Here we search for a shear modulus of 23 GPa, within 1 GPa, among 15 crystals of space group P1 that contain sulfur. Candidates are calculated one at a time with MACE-MPA-0 in MACE. The following table shows the volume per atom for all candidates, known from earlier calculations.

| candidate | volume per atom (Å³) |
|---|---|
| Si3GeC2S2O2 | 16.6 |
| Na3AgGe2S6 | 25.0 |
| La8Se3S5O4 | 23.5 |
| BPSO3 | 13.3 |
| Hf2Sn2SeS7 | 21.1 |
| HfSnSe2S2 | 22.5 |
| SiGeS3O | 22.4 |
| Zr3HfTe2S2O4 | 16.8 |
| SiGeSO3 | 17.5 |
| NaAg3Ge2S6 | 23.9 |
| La8SeS7O4 | 23.0 |
| Si2SnS3O3 | 19.2 |
| MgTiS3 | 20.2 |
| Cu2HgGeS4 | 20.8 |
| La3Y3TaNbS14 | 23.9 |

To choose the next candidate, we use a trend seen in earlier results for crystals of space group P1 that contain sulfur: those with a larger volume per atom mostly have a lower shear modulus.

First we calculate Si2SnS3O3 and obtain 19 GPa. The result is below the target. We therefore pick a crystal with a smaller volume per atom, SiGeSO3 (17.5 Å³), and get 24 GPa. This lies within the tolerance of the target, so we have found our crystal.